Finding a target band gap in crystals of space group R-3

Among 12 crystals of space group R-3, we look for a band gap of 4.29 eV within 0.30 eV. Candidates are run one after another, with HSE06 in the unnamed plane-wave code. Here is the mean nearest-neighbour distance of each candidate, taken from earlier calculations.

| candidate | mean nearest-neighbour distance (Å) |
|---|---|
| MgHfO3 | 2.0356 |
| SrTiO3 | 1.9930 |
| PdPt3Se8 | 2.5084 |
| PdSnCl6 | 2.4601 |
| BaTiO3 | 2.0372 |
| Lu2CdSiO6 | 1.9241 |
| La2TiInO6 | 2.1155 |
| ZrCoO3 | 2.0389 |
| CoPtCl6 | 2.3485 |
| MnSnO3 | 2.0551 |
| MgZrO3 | 2.0366 |
| Y2ZnNiO6 | 1.9460 |

We use a trend from earlier results for crystals of space group R-3: where the mean nearest-neighbour distance is larger, the band gap is mostly smaller.

For SrTiO3, the first candidate, the band gap is 5.43 eV. The value is above the target. We move to a larger mean nearest-neighbour distance and try La2TiInO6 (2.1155 Å), which gives 2.37 eV. A straight line through the last two results puts the target at a mean nearest-neighbour distance of about 2.0386 Å. Of the remaining crystals, ZrCoO3 comes nearest (2.0389 Å). It gives 4.13 eV. That matches 4.29 eV. The search ends after three runs.